The strain along [11-20] under uniaxial stress is varied until the volume per atom of BN (P6_3/mmc) lies within 0.005 Å³ of 8.694 Å³. The volume per atom is obtained with r2SCAN+rVV10 in VASP 6.6.1. Only the settings -1.5, -1, -0.5 and 0 % are available for calculation.

Run 1 is at 0 % and gives 8.758 Å³. The last result was too high. The relevant physical fact is that stretching a crystal usually gives it more volume. Accordingly, -1 % was chosen next. This run gave 8.692 Å³. The target is met within the tolerance. The search ends with this run. An interpolation between the runs gives about -0.970 % for exactly 8.694 Å³.